The target for AlAs (zinc blende) is a volume per atom of 21.88 Å³, within 0.05 Å³. The setting to find is the biaxial strain in the (001) plane, and LDA calculations in SIESTA 5.4.2 are used for it. Calculations can be done at -4.5, -3, -1.5 and 0 % and at no other setting.

A first run at 0 % comes out at 22.63 Å³.

The value so far is too high. Since stretching a crystal usually gives it more volume, the next setting to try is -3 %. It gives 21.91 Å³.

That matches 21.88 Å³ within the tolerance, so no more runs are needed.